Searching among crystals of space group R3m for a given volume per atom

The task is to find which of 12 crystals of space group R3m has a volume per atom of 21.1 Å³, within 0.8 Å³. The volume per atom is calculated for one candidate at a time, with SevenNet-l3i5 in SevenNet 0.13.0. What we know beforehand is the mean atomic mass of every candidate, listed here:

| candidate | mean atomic mass (u) |
|---|---|
| AlBSbAs | 58.6 |
| GaIn3Sb2As2 | 100.9 |
| HfTi4V2N7 | 40.7 |
| ZnHgSeS | 94.3 |
| Si6SnC | 37.4 |
| HfSiC2 | 57.6 |
| CrAgSe2 | 79.5 |
| Lu2YAlN4 | 65.2 |
| Si4PbC5 | 38.0 |
| In2SbAs | 106.6 |
| AlInTeC | 70.4 |
| Zn5Hg2SeS6 | 71.4 |

Among crystals of space group R3m, a higher mean atomic mass has mostly gone together with a larger volume per atom in earlier results. This trend, which we apply only within crystals of space group R3m, guides our choice.

For the first candidate, HfTi4V2N7, the calculation gives 9.6 Å³.

The value is too low. A higher mean atomic mass should help, so we take CrAgSe2, whose mean atomic mass is 79.5 u, and obtain 21.6 Å³.

The search is thus finished after two runs, since this crystal is the one we set out to find.